Which pressure brings Lu2Al8Co (P4/mmm) to the wanted lattice parameter a

I searched for the pressure at which the lattice parameter a of Lu2Al8Co (P4/mmm) is 4.1340 Å, give or take 0.0080 Å, using PET-OMat-S in UPET. Runs are possible at 0, 3, 6 and 12 GPa and at no setting in between.

The run at 0 GPa came first, with 4.1841 Å.

With the current value too high, and given that pressure usually shortens the lattice parameters, the sensible next step was 3 GPa. It produced 4.1377 Å.

This lands close enough to the target of 4.1340 Å, and the search ended after two runs.